Which pressure gives GaIn3Se3S (P3m1) the band gap we want?

At which pressure does the band gap of GaIn3Se3S (P3m1) reach 1.13 eV, within 0.01 eV? I answer this with HSE06@PBE calculations in GPAW 26.7.0. Before these calculations, I relaxed the crystal structures with a different method, PBE+D3(BJ). Keep in mind that the calculations cover just 0, 2, 4 and 8 GPa. Values in between were not computed.

At 0 GPa, the first result is 1.06 eV.

Too low on the first run, at a setting that cannot be pushed further: so the remaining candidates all lie on one side. The next run uses 4 GPa and gives 1.26 eV.

By a straight line through the two most recent points, the target lies at about 1.4 GPa. At 2 GPa, the closest setting I can use, I get 1.13 eV.

This meets the target of 1.13 eV within the tolerance, and the search stops.